## Finding the strain along [1-100] under uniaxial stress that gives WS2 (P6_3/mmc) the wanted volume per atom

Here the target is a volume per atom of 17.896 Å³ for WS2 (P6_3/mmc), within 0.020 Å³, and the quantity we vary is the strain along [1-100] under uniaxial stress. Calculations are done with optB86b-vdW in VASP 6.6.1. Keep in mind that calculations are available only at -1, 0, +1 and +2 %, so the answer has to be one of these settings.

Starting at 0 %, we find 17.992 Å³. So far the result is too high. Recall that stretching a crystal usually gives it more volume. Following that, we try −1 % next and obtain 17.883 Å³.

This meets the target of 17.896 Å³ within the tolerance, so no further runs are needed. The exact target of 17.896 Å³ would lie at about −0.88 %, according to an interpolation between the runs.